## Determination of the biaxial strain in the (110) plane that gives BaTe (rock salt) a specified mean nearest-neighbour distance

At which biaxial strain in the (110) plane does the mean nearest-neighbour distance of BaTe (rock salt) come to 3.4543 Å, within 0.0040 Å? Calculations with PBE+D3(BJ), performed in CP2K 2026.2, are used to answer this. Calculations are available only at the following settings: -2, -1, 0, +1 and +2 %.

A first calculation at −2 % yields 3.4196 Å.

With the result too low, the next setting is chosen on the side indicated by physics: stretching a crystal usually moves its atoms apart. The run at 0 % returns 3.4894 Å.

Drawing a straight line through the two most recent results gives an estimate of about −1.0 %. At −1 %, the nearest setting available, the value is 3.4545 Å.

The result agrees with the target of 3.4543 Å within the tolerance, so no further runs are needed.